Question: which strain along [010] under uniaxial stress gives ZrGeO4 (Cmmm) a density of 5.570 g/cm³, within 0.007 g/cm³? It is answered by runs with PBEsol in VASP 6.6.1. At settings other than -1, 0, +1 and +2 %, no runs are possible.

Run one is made at 0 % and gives 5.664 g/cm³. The value so far is too high. Since stretching a crystal usually lowers its density, the next setting is +2 %, which gives 5.567 g/cm³.

The search therefore ends here, after two runs, with a result close enough to 5.570 g/cm³. Between the runs, an interpolation gives about +1.94 % for exactly 5.570 g/cm³.